The target is a mean nearest-neighbour distance of 2.53 Å, with a tolerance of 0.03 Å, and the candidates are 13 crystals that contain phosphorus. Their mean nearest-neighbour distance is calculated one by one with PBEsol in VASP.

The mean atomic mass of every candidate is already known and is listed in the following table.

```json
[
  {"candidate": "YZnAgP2 (P3m1)", "mean atomic mass (u)": 65},
  {"candidate": "Ga2SbP (P4/mmm)", "mean atomic mass (u)": 73},
  {"candidate": "MnRuP2 (P2_1/m)", "mean atomic mass (u)": 54},
  {"candidate": "Ga3BP3N (Amm2)", "mean atomic mass (u)": 41},
  {"candidate": "LiLaPbP2 (Pmmm)", "mean atomic mass (u)": 83},
  {"candidate": "In4BSb2P3 (Cm)", "mean atomic mass (u)": 81},
  {"candidate": "Al2GaBP4 (Cm)", "mean atomic mass (u)": 32},
  {"candidate": "NbP (WC type)", "mean atomic mass (u)": 62},
  {"candidate": "Al6GaP7 (Cm)", "mean atomic mass (u)": 32},
  {"candidate": "AlIn3As2P2 (Pm)", "mean atomic mass (u)": 73},
  {"candidate": "OsP2 (Pnnm)", "mean atomic mass (u)": 84},
  {"candidate": "Cu2P2O7 (C2/m)", "mean atomic mass (u)": 27},
  {"candidate": "Zn3AsP (P-6m2)", "mean atomic mass (u)": 60}
]
```

The choice was guided by a trend seen in earlier results for crystals that contain phosphorus, namely that a higher mean atomic mass mostly comes with a larger mean nearest-neighbour distance.

The first candidate is LiLaPbP2, and its mean nearest-neighbour distance comes out as 2.67 Å.

As this is above the target, the next candidate is Ga2SbP, whose mean atomic mass of 73 u is lower. Its calculation yields 2.70 Å.

The calculation for Ga2SbP departs from the expected trend and moves away from the target. This indicates that other factors besides the mean atomic mass play a part. The search continues with the remaining candidates. With the result too high, NbP is chosen next for its lower mean atomic mass of 62 u. It gives 2.52 Å.

This crystal is therefore the one that was sought, found after three runs.